Strain along [010] under uniaxial stress needed for a target maximum zone-centre phonon frequency without LO shift in GaIn2P3 (Imm2)

Goal: find the strain along [010] under uniaxial stress at which GaIn2P3 (Imm2) has a maximum zone-centre phonon frequency without LO shift of 365.71 cm⁻¹, within 0.60 cm⁻¹. We use PBEsol calculations in VASP. The data set covers -1.6, -0.8, 0, +0.8 and +1.6 % and no other settings.

Run 1 is at +1.6 %. The result is 354.37 cm⁻¹. The first run used a setting at one end of the range. Its result was too low. Only settings on one side are left. The next run uses +0.8 % and gives 357.44 cm⁻¹. The last two runs give a linear estimate of about -1.36 %. The next run is at -1.6 %, the nearest available setting. It gives 366.03 cm⁻¹. This meets the target of 365.71 cm⁻¹. The setting is -1.6 %, with 366.03 cm⁻¹. The search took three runs.